To find the biaxial strain in the (0001) plane that gives ZrHfNbN3 (P-3m1) a volume per atom of 11.20 Å³ (within 0.04 Å³), I ran a series of PBEsol calculations in VASP 6.6.1. Of all the settings one might want, only -3, -1.5, 0, +1.5 and +3 % can actually be computed.

Starting at −3 %, the calculation gives 10.85 Å³.

So far the result is too low, and because stretching a crystal usually gives it more volume, the search moves to 0 %. That run gives 11.19 Å³.

That counts as a match for the target, and the search is finished after two runs.